At which thickness of a film with (11-20) faces does the ionisation energy of LiGaSe2 (R3m) reach 5.463 eV, within 0.030 eV? This was determined by PBE calculations in GPAW. Runs can be carried out at 4.1, 8.1, 12.2 and 16.2 Å and at no other settings.

The search begins at 8.1 Å, where the result is 5.752 eV. A second run at 16.2 Å is needed to find the direction, since the value so far is too high. It returns 5.479 eV. As this lies within the tolerance around the target value, 5.463 eV, the search stops here after two runs.